The task is to find the pressure that brings the band gap of CS2 (rutile) to 2.88 eV, within 0.03 eV, using r2SCAN+rVV10 in VASP. Our options for the calculation are 0, 0.5, 1, 1.5 and 2 GPa. Any answer has to be one of these.

We start at 2 GPa and get 2.48 eV. Because the first run used an extreme setting and undershot, every remaining candidate lies on the same side. Next up is 1.5 GPa, and it comes out at 2.59 eV. A linear estimate from the last two runs points to about 0.18 GPa. Taking the nearest available setting, 0 GPa, we get 3.09 eV. A straight line through the last two runs hits the target at about 0.63 GPa. The nearest available setting is 0.5 GPa, and there we get 2.88 eV. Here the result is inside the tolerance, and the search is done after four runs.